Among 9 crystals that contain barium, we search for one with a shear modulus of 83.07 GPa within 2.00 GPa, calculating each candidate separately with MACE-MPA-0 in MACE 0.3.16.

The formation energy of each candidate is known from earlier calculations and is listed in the table below.

| candidate | structure | formation energy (eV/atom) |
|---|---|---|
| Ba2AlRuO6 | Fm-3m | -2.36 |
| BaSrZrSnO6 | P4_2/mmc | -2.85 |
| Ba2RuPbO6 | P4/mmm | -1.83 |
| BaPbSO2 | P4/mmm | -1.40 |
| Ba2Ca2BiSbS | I4mm | -1.34 |
| BaSrAs | Imm2 | -0.81 |
| BaCaRu2O6 | Fm-3m | -1.82 |
| BaSrCd4As4 | P-3m1 | -0.64 |
| BaCaZr2O6 | Pmm2 | -3.34 |

Since earlier results for crystals that contain barium show that a higher formation energy mostly comes with a lower shear modulus, the formation energy serves as a guide.

For Ba2RuPbO6, the first candidate, the result is 57.16 GPa. To bring the value up, the next candidate has a lower formation energy: BaSrZrSnO6 (-2.85 eV/atom). It returns 83.71 GPa. Since this crystal meets the target, the search is complete after two runs.